For Au (fcc), the biaxial strain in the (110) plane was sought at which the strain normal to the plane equalled 1.803 % to within 0.400 %. The strain normal to the plane was calculated with revPBE using SIESTA. No settings other than -2.4, -1.2, +1.2 and +2.4 % could be used for the runs.

The first run, at +1.2 %, gave -2.029 %. The current value was too low, and because a crystal that is stretched in a plane usually gets thinner across it, the search turned to the side this implied. At -1.2 % the result was 1.971 %. The value was within the tolerance, so the search concluded after two runs. Exactly 1.803 % would be reached, by interpolation between the runs, at about -1.10 %.